# Finding a target effective hole mass among crystals that contain barium

Goal: which of 10 crystals that contain barium has an effective hole mass of 1.22 mₑ, within 0.03 mₑ? Effective hole mass calculated one candidate at a time, with GLLB-SC in GPAW 26.7.0. Relaxation was done separately, with PBEsol. Minimum direct gap of the candidates, from earlier calculations:

```
candidate  structure  minimum direct gap (eV)
BaS        rock salt                      4.5
BaTi2PbO6       I4mm                      3.9
BaSe       rock salt                      4.1
Ba2ZnWO6       Fm-3m                      5.2
BaCa2Sb2       P-3m1                      2.8
BaH2            Pnma                      6.1
BaMg2As2       P-3m1                      2.9
BaTi2PbO6      Fm-3m                      3.6
BaBrF         P4/nmm                      8.3
BaTeSe          Fmmm                      1.7
```

For crystals that contain barium, a larger minimum direct gap mostly goes with a larger effective hole mass. That is from earlier results. We use it to pick the next candidate.

Started with BaTeSe. Got 0.47 mₑ.

Under target, so larger minimum direct gap next. Candidate BaH2, minimum direct gap 6.1 eV. Result: 1.12 mₑ.

This is below the target, so a crystal with a larger minimum direct gap is next: BaBrF, with 8.3 eV. It gives 1.24 mₑ.

So this crystal meets the target of 1.22 mₑ. Search finished after three runs.